At which pressure does Al6AsP5 (P3m1) attain a mean nearest-neighbour distance of 2.359 Å (tolerance 0.001 Å)? This is addressed with PBEsol calculations performed in GPAW. Calculations are available only at the following settings: 0, 1, 2 and 3 GPa.

An initial run at 0 GPa gives 2.376 Å. The result so far is too high. Given that pressure usually brings the atoms closer together, 1 GPa is chosen next and yields 2.367 Å. A straight line through the last two runs reaches the target at about 1.9 GPa. The nearest available setting, 2 GPa, gives 2.359 Å. This meets the target of 2.359 Å within tolerance, and the search stops.